**Finding a crystal with a given band gap among crystals that contain sodium**

Among 14 crystals that contain sodium, the one with a band gap of 1.29 eV is to be found, to within 0.09 eV. The candidates are calculated one at a time in GPAW 26.7.0 with PBE. For the relaxation of the crystal structures, which was done before these calculations, PBEsol had been used. The mean atomic mass of each candidate is already known and is listed in the following table.

| candidate | mean atomic mass (u) |
|---|---|
| Na2ClF (P4/mmm) | 25 |
| Na2Zn2S3 (P2_1/c) | 39 |
| NaLuC4 (Cm) | 41 |
| Na2NbBiO6 (R3) | 44 |
| NaLaTi2Se6 (P4/mmm) | 73 |
| Na2CaZrS4 (Pc) | 38 |
| NaLaTa2O6 (P4/mmm) | 62 |
| Na2TiO3 (Immm) | 24 |
| Na2TeH2O (Pm) | 32 |
| Ba5NaCaLiN2 (Amm2) | 78 |
| KNaNb2O6 (P4/mmm) | 34 |
| NaCuO (I4/mmm) | 34 |
| NaLi2AgH8N4 (C2) | 13 |
| NaMoO3 (cubic perovskite) | 33 |

From earlier results it is known that, for crystals that contain sodium, the band gap is mostly smaller when the mean atomic mass is higher. This rule, which is limited to crystals that contain sodium, is followed here.

The calculation is first made for Na2ClF, giving 5.33 eV.

The value is too high. The next candidate is therefore NaLaTi2Se6, whose mean atomic mass of 73 u is higher, and 0.00 eV is found for it.

From the last two results, a straight line suggests a mean atomic mass of about 61 u. The candidate closest to this is NaLaTa2O6, with 62 u, and a value of 0.00 eV is found.

The value is too low. The next candidate is therefore NaLuC4, whose mean atomic mass of 41 u is lower, and 2.20 eV is found for it.

By a linear estimate through the last two points, a mean atomic mass of about 50 u would be needed. Of the candidates not yet calculated, Na2NbBiO6 comes nearest, at 44 u, and its result is 1.24 eV.

With this crystal the target is reached, so no further candidates need to be calculated.